**Screening films with (010) faces that contain phosphorus for a target electron affinity**

This search looks among 9 films with (010) faces that contain phosphorus for one whose electron affinity is 3.973 eV within 0.020 eV, calculating candidates one by one with PBE in SIESTA 5.4.2. The calculations start from structures that had already been relaxed with PBEsol.

For each candidate, the band gap has already been calculated, and these values are collected in the following table.

| candidate | crystal structure | film | band gap (eV) |
|---|---|---|---|
| AlGaAsP(010) | Pmc2_1 | 20.4 Å | 1.0 |
| AlIn4Sb2P3(010) | R3m | 6.4 Å | 0.4 |
| Al2Ga3AsP4(010) | Cm | 5.8 Å | 0.4 |
| Ga2InP3(010) | Imm2 | 17.7 Å | 0.9 |
| AlBP2(010) | Cm | 6.6 Å | 0.9 |
| Al3In2As4P(010) | Imm2 | 4.1 Å | 1.7 |
| AlGaIn2As3P(010) | Cm | 10.3 Å | 0.9 |
| Al6SbAs3P2(010) | Cm | 12.1 Å | 0.7 |
| Si2P2S(010) | Cmc2_1 | 9.4 Å | 1.2 |

Since earlier results for films with (010) faces that contain phosphorus show a larger band gap mostly accompanying a smaller electron affinity, the search among them relied on this tendency.

The first candidate is AlGaIn2As3P(010), whose electron affinity comes out as 4.035 eV. The result is above the target, so AlGaAsP(010), with a larger band gap of 1.0 eV, is calculated next and gives 3.967 eV. That places it within the tolerance, and the search concludes after two runs.